The task is to find, among 11 crystals of space group P4/mmm, a crystal whose mean nearest-neighbour distance is 2.09 Å to within 0.05 Å. The mean nearest-neighbour distance is computed with PBEsol in VASP, one crystal after another. Below is the mean atomic mass of each candidate, known before the search starts.

```
candidate   mean atomic mass (u)
MgPbBi2                   162.37
NaSnBi2                   139.91
Al4Ni3Pt                   59.89
Ba2ZrVO6                   51.28
MgCu3O4                    34.87
CdPb3Te3Se                149.47
Al5RuW2                    75.46
TiAl2BiO6                  40.68
Sr2SO                      55.82
Y2CdPdSn4                 108.94
BaCaGe2O6                  41.87
```

Among crystals of space group P4/mmm, a higher mean atomic mass has so far mostly gone with a larger mean nearest-neighbour distance. This guides the choice of the next candidate.

For Y2CdPdSn4, the first crystal we calculate, the mean nearest-neighbour distance is 3.11 Å.

The value exceeds the target. Next is MgCu3O4, with a lower mean atomic mass, namely 34.87 u. The calculation gives 2.09 Å.

This is the crystal that meets the target of 2.09 Å, so the search is complete.